# Which number of layers gives MoSe2 (P6_3/mmc) the band gap we want?

For MoSe2 (P6_3/mmc), which number of layers gives a band gap of 0.982 eV, within 0.030 eV? I find out by running rev-vdW-DF2 calculations in Quantum ESPRESSO. You can choose among 1, 2, 3 and 4 layers, since these are the settings at which runs can be done.

My first run, at 1 layer, gives 1.516 eV. My first run already used a setting at one end of the range, and its value came out too high. That leaves only settings on one side, so I try 2 layers next. It gives 1.212 eV. I keep going the same way, to 3 layers, since the last step was right but too short. It yields 1.038 eV. Still not far enough, although the direction is right. The run at 4 layers gives 0.974 eV. This meets the target of 0.982 eV within the tolerance, and the search stops.